# The phonon-limited electron mobility at 300 K of crystals of space group R-3m and the choice of a crystal

Among 15 crystals of space group R-3m, we look for one whose phonon-limited electron mobility at 300 K is 373 cm²/(V s), to within 20 cm²/(V s). Each candidate is calculated in turn with PBEsol, using Quantum ESPRESSO. Mobilities combine HSE06 bands (VASP) with GGA electron–phonon couplings (Quantum ESPRESSO).

The following table gives, for each candidate, the effective electron mass obtained in earlier calculations.

| candidate | electron mass (mₑ) |
|---|---|
| NaBiS2 | 0.23 |
| MgZnO2 | 0.27 |
| Al4C3 | 0.34 |
| Y2ScGaN4 | 0.30 |
| KRhO2 | 1.01 |
| RbYS2 | 0.53 |
| YScAl2N4 | 0.33 |
| MgCdSe2 | 0.23 |
| ScAl2GaN4 | 0.46 |
| NaSbN2 | 0.19 |
| GeC | 0.30 |
| KYS2 | 0.54 |
| ScAl2InN4 | 0.48 |
| LiScS2 | 0.52 |
| NaInSe2 | 0.34 |

Among crystals of space group R-3m, a larger effective electron mass has mostly gone together with a lower phonon-limited electron mobility at 300 K in earlier results, and the search makes use of this.

1. The search starts with Al4C3. Its phonon-limited electron mobility at 300 K is 249 cm²/(V s).
2. To bring the value up, we move to a smaller effective electron mass and take NaSbN2, at 0.19 mₑ. The calculation gives 610 cm²/(V s).
3. Too high. Following the rule of thumb, we choose YScAl2N4, whose effective electron mass of 0.33 mₑ is larger, and find 372 cm²/(V s).

Its result lies within the tolerance of the target, so this is the crystal sought, found after three runs.